At which pressure does the density of GeBi2Te2S2 (Imm2) equal 6.3 g/cm³, within 0.1 g/cm³? Calculations with r2SCAN in the unnamed plane-wave code settle it. Settings are fixed in advance. They are 0, 2, 4 and 6 GPa, and runs are possible at these only.

The first run is at 4 GPa. It gives 6.9 g/cm³. So far the result is too high. Since pressure raises the density, the search moves to 2 GPa. That run gives 6.6 g/cm³. The last two runs suggest, on a straight line, a setting of about 0.0 GPa. The nearest available one is 0 GPa. At 0 GPa, the value is 6.3 g/cm³. This is within the tolerance. The search ends.